**Screening crystals with the Heusler structure that contain mercury for a target value of the elastic constant C11**

Among 9 crystals with the Heusler structure that contain mercury, one is sought whose elastic constant C11 equals 70.73 GPa within 2.00 GPa. The candidates are calculated one after the other with PBEsol in VASP. The formation energy of each candidate is known from earlier calculations and is listed below.

```
candidate  formation energy (eV/atom)
LaZnHg2                        −0.418
LaCdHg2                        −0.526
Cs2HgSe                        −0.766
Ca2HgSb                        −0.780
LaTlHg2                        −0.486
Ac2ZnHg                        −0.376
Cs2HgTe                        −0.750
Cs2HgS                         −0.712
LaAlHg2                        −0.442
```

The choice is guided by earlier results for crystals with the Heusler structure that contain mercury: where the formation energy is higher, the elastic constant C11 is mostly higher as well.

The search begins with Ca2HgSb. Its elastic constant C11 is calculated to be 49.93 GPa.

The result lies below the target. The next choice is therefore Cs2HgS, whose formation energy of −0.712 eV/atom is higher. Its result is 24.83 GPa.

The rule of thumb fails for Cs2HgS, whose result moved away from the target. The formation energy is thus not decisive on its own, and further candidates are calculated. Since the value is too low, a candidate with a higher formation energy is chosen, namely LaAlHg2 (−0.442 eV/atom). The calculation gives 83.02 GPa.

The last two results, joined by a straight line, point to a formation energy of about −0.499 eV/atom. The nearest candidate left is LaTlHg2 (−0.486 eV/atom), which gives 69.12 GPa.

As this agrees with the target value of 70.73 GPa within the tolerance, this crystal is the one sought.